### Matching a required density within a set of crystals of space group F-43m

The task was to find which of 11 crystals of space group F-43m has a density of 9.3 g/cm³, within 0.3 g/cm³. The density was calculated for one candidate at a time with r2SCAN in GPAW.

For all candidates, the mean atomic mass was available beforehand, as listed below.

```
candidate	mean atomic mass (u)
LiMgPdSb	64.86
CdAu5	182.88
V4FeS8	39.70
Mg2AuGe	79.55
Ag2HgSn	133.76
Mg2AgGe	57.28
ZrCuHg2	138.99
Cu6BiPS8	54.86
LiZnAuSn	97.00
Mg2CuGe	46.20
Li2AuSn	82.39
```

For crystals of space group F-43m, earlier results indicated that the density was mostly higher where the mean atomic mass was higher. The search made use of this.

Run one was done for Li2AuSn and gave 8.0 g/cm³.

Since the value fell short of the target, LiZnAuSn was chosen for its higher mean atomic mass of 97.00 u. The result was 9.2 g/cm³.

This crystal matched the requirement, and the search ended after two runs.